The task is to find which of 8 crystals of space group C2/m that contain nitrogen has a density of states near the Fermi level of 0.24 states/eV per atom, within 0.01 states/eV per atom. The density of states near the Fermi level is calculated for one candidate at a time with r2SCAN+rVV10 in VASP 6.6.1. Geometries were taken from a prior relaxation with r2SCAN.

The mean atomic mass of each candidate is already known and is listed below.

```
candidate  mean atomic mass (u)
TiNb4CN4                     49
WMo3N4                       66
Zr5C2N3                      52
Ta2Nb3N5                     71
Zr3Ti2N5                     44
HfMoN2                       76
ZrHfN2                       74
HfTi3N4                      47
```

Among crystals of space group C2/m that contain nitrogen, a higher mean atomic mass has in earlier results mostly gone with a lower density of states near the Fermi level, and the choice is made accordingly.

1. Ta2Nb3N5 is calculated first. Its density of states near the Fermi level is 0.38 states/eV per atom.
2. With the value too high, the next choice is HfMoN2, whose mean atomic mass of 76 u is higher. The calculation gives 0.21 states/eV per atom.
3. The last two results, taken on a straight line, reach the target at a mean atomic mass of approximately 75 u. The candidate closest to this value is ZrHfN2 (74 u), for which the result is 0.24 states/eV per atom.

The result agrees with the target of 0.24 states/eV per atom within the tolerance, and this crystal is therefore the one that was sought.